Task: find the pressure at which the band gap of KNaO (half-Heusler) reaches 2.298 eV, within 0.050 eV. Calculations with PBE in Quantum ESPRESSO answer this. At 0, 5, 10, 15 and 20 GPa a run is possible, and at no other setting.

A first calculation at 0 GPa returns 1.683 eV. Run one took an extreme setting and fell short. Settings on one side are all that is left. Trying 10 GPa gives 2.333 eV. Close enough to 2.298 eV. The search stops after two runs. For exactly 2.298 eV, interpolation between runs gives about 9.46 GPa.